Finding the right strain along [001] under uniaxial stress for a chosen mean nearest-neighbour distance in ScTlF4 (P4/mmm)

At which strain along [001] under uniaxial stress does the mean nearest-neighbour distance of ScTlF4 (P4/mmm) reach 2.193 Å, within 0.001 Å? Calculations with PET-MAD-S 1.6 in UPET 0.3.1 can answer this. Runs were possible at a fixed set of settings only. These were 0, +1, +2 and +3 %.

At 0 %, the calculation gives 2.184 Å. The search tries +1 % next and gets 2.188 Å. The reason for this choice is simple. The value was too low, and stretching a crystal usually moves its atoms apart.

A linear estimate from the last two results points to about +2.2 %. We run the closest setting, +2 %, and get 2.192 Å. This is close enough to the target of 2.193 Å. The search stops after three runs.